The question considered here is which pressure brings the density of Ba3HfTi2O9 (P4/mmm) to 7.03 g/cm³, to within 0.02 g/cm³. It is answered by calculations in UPET with PET-OMat-S. Runs were possible at 0, 3, 6 and 9 GPa only, and the discussion below is confined to these settings.

At 0 GPa, the initial calculation yields a value of 6.70 g/cm³. At 3 GPa, the calculation gives 6.82 g/cm³. This setting was selected because the preceding value was too low and because pressure raises the density. From the last two runs, a linear estimate gives about 8.2 GPa. Of the available settings, 9 GPa lies closest, and it yields 7.04 g/cm³. As this value is within the tolerance of the target, the search is concluded, having required three runs in total.